For TiW3 (C2/m), we search for the strain along [010] under uniaxial stress at which the density equals 15.37 g/cm³ within 0.01 g/cm³. All runs use EAM in LAMMPS. Runs are possible at -2, -1, 0, +1 and +2 %, and at no other setting.

At 0 %, the first calculation yields 15.30 g/cm³. The current result is too low. We use the fact that stretching a crystal usually lowers its density and choose -2 % as the next setting. This run gives 15.43 g/cm³. Through the last two results, a straight line hits the target near -1.1 %. At -1 %, the nearest setting we can use, we get 15.37 g/cm³. That is close enough to the target 15.37 g/cm³, and the search ends. It takes three runs in total.

The table lists every run described above, in the order in which we make them.

```
strain (%)	density (g/cm³)
0	15.30
-2	15.43
-1	15.37
```